The goal is an ionisation energy of 5.79 eV, with a tolerance of 0.08 eV, among 8 films that contain nitrogen. We work through them one by one with PBEsol calculations in VASP. From earlier calculations, we already know the band gap of each candidate:

| candidate | crystal structure | film | band gap (eV) |
|---|---|---|---|
| Al4Ga3In2N9(010) | – | 14 Å, In at the surface | 0.30 |
| ScGaN2(001) | Fd-3m | 4.4 Å | 1.54 |
| YSc2AlInN5(010) | Imm2 | 4.6 Å | 1.08 |
| Mg2Be4P3N(010) | Cm | 3.5 Å | 2.35 |
| AlN(10-10) | wurtzite | 16.2 Å | 2.73 |
| Sr3AlN3(0001) | P6_3/m | 8.0 Å | 0.63 |
| Hf2AgN3(11-20) | R-3m | 4.9 Å | 0.21 |
| GaAlN2(100) | Pmn2_1 | 7.9 Å | 2.22 |

Earlier results for films that contain nitrogen show that those with a larger band gap mostly have a higher ionisation energy. That gives us a way to choose the next candidate.

The first candidate is Hf2AgN3(11-20), which gives 4.06 eV. The value is below the target, so we move to GaAlN2(100), with its larger band gap of 2.22 eV. It gives 5.79 eV. That is within the tolerance, so this crystal is the one we were looking for, found after two runs.